At what biaxial strain in the (001) plane does the minimum direct gap of Ba2TaAlO6 (P4/mmm) come to 1.250 eV, within 0.010 eV? This is answered by calculations with PBEsol, carried out in VASP. Within this data set, results can only be looked up at -2, -1, 0, +1 and +2 %.

A first run is made at −1 %. It gives 1.313 eV. Since the value is too high and the direction is not yet known, a second run is made at −2 %. The result is 1.375 eV. A straight line through the last two runs reaches the target at about 0.0 %. The nearest available setting is 0 %, which gives 1.256 eV. The result is within the tolerance, so the search stops here.